I searched for the biaxial strain in the (0001) plane at which the density of TiSiC2 (P3m1) comes to 3.534 g/cm³, with a tolerance of 0.007 g/cm³, running LDA in SIESTA 5.4.2. I can only run the calculations at -1, 0, +1 and +2 %, so the answer has to come from one of those settings.

I started at +1 % and got 3.581 g/cm³.

So far the value is too high. We know that stretching a crystal usually lowers its density, so the next setting I tried was +2 %. It gave 3.535 g/cm³.

That falls inside the tolerance, and the search took two runs in total.